The pressure required for a chosen effective hole mass in HgH3CSO3 (C2/c)

The task is to find the pressure that puts the effective hole mass of HgH3CSO3 (C2/c) at 1.625 mₑ, with a tolerance of 0.030 mₑ. We calculate with HSE06+D3(BJ), using VASP. The crystal structures were relaxed beforehand with r2SCAN+D3(BJ), a different method from the one used here. The available settings are 0, 1.5, 3 and 6 GPa. There are no runs at any other setting.

First run, at 1.5 GPa: 1.076 mₑ. Too low, and one run alone gives no direction. At 3 GPa the result is 1.088 mₑ.

Right direction, too short a step. So we go on to 6 GPa, which gives 1.627 mₑ. That is close enough to 1.625 mₑ, within the tolerance, so the search ends after three runs.